Li3AlMo2As2O14 (P-1): which strain along [001] under uniaxial stress gives a density of 4.14 g/cm³, to within 0.01 g/cm³? Calculations with SevenNet-0+D3(BJ) in SevenNet 0.13.0 should answer this. The available settings are -2.4, -1.2, 0, +1.2 and +2.4 %. No runs are possible between or beyond them.

Starting at -2.4 % gives 4.17 g/cm³.

0 % next, because the value is too high and stretching a crystal usually lowers its density. Result: 4.10 g/cm³.

A straight line through the last two runs reaches the target at about -1.4 %. Nearest available setting is -1.2 %, which gives 4.14 g/cm³.

This is close enough to 4.14 g/cm³, so the search ends here, after three runs.